The minimum direct gap of GeBi4Te7 (P-3m1) as a function of strain along [0001] under uniaxial stress: locating the target

The question for GeBi4Te7 (P-3m1) is at which strain along [0001] under uniaxial stress its minimum direct gap reaches 0.64 eV, within 0.01 eV. We are answering it with HSE06 calculations in VASP. For the geometry, we relied on structures relaxed earlier with rev-vdW-DF2. The available settings are -1.5, -1, -0.5 and 0 %, and nothing in between can be run.

We started at 0 % and got 0.74 eV.

A value that is too high from the very end of the range narrows things down to one side. Our next run therefore used −0.5 %, and it returned 0.70 eV.

Since the last step was in the right direction but too short, we pushed on to −1.5 %, which gives 0.64 eV.

This is close enough to the target of 0.64 eV, and we stop after three runs.